We look for the pressure at which CaSn2PbO6 (P4/mmm) has a band gap of 2.3 eV, within 0.1 eV, and run PBEsol calculations in GPAW 26.7.0 to find it. A run is possible at 0, 5, 10, 15 and 20 GPa, and at no setting in between or beyond.

At 0 GPa, the first calculation yields 1.6 eV. The search opens at the extreme setting, and the result falls short of the target. Settings on one side are all that is left, and the next run, at 10 GPa, yields 2.3 eV. The result is close enough to the target, and no further run is needed.